To determine the biaxial strain in the (001) plane that gives Zr3TiO8 (I-42m) a mean nearest-neighbour distance of 1.9764 Å (within 0.0020 Å), I performed calculations with PBE in the unnamed code. Calculations are available only at the following settings: -1.5, -0.75, 0, +0.75 and +1.5 %.

A first calculation at −0.75 % yields 1.9808 Å.

The value so far is too high. Since stretching a crystal usually moves its atoms apart, I move to −1.5 %, which gives 1.9732 Å. No setting meets the tolerance. The target of 1.9764 Å lies between the results for −1.5 % and −0.75 %, two neighbouring settings, but neither comes close enough. The nearer of the two is −1.5 %, with 1.9732 Å, and a straight line between the two results reaches the target at about −1.18 %.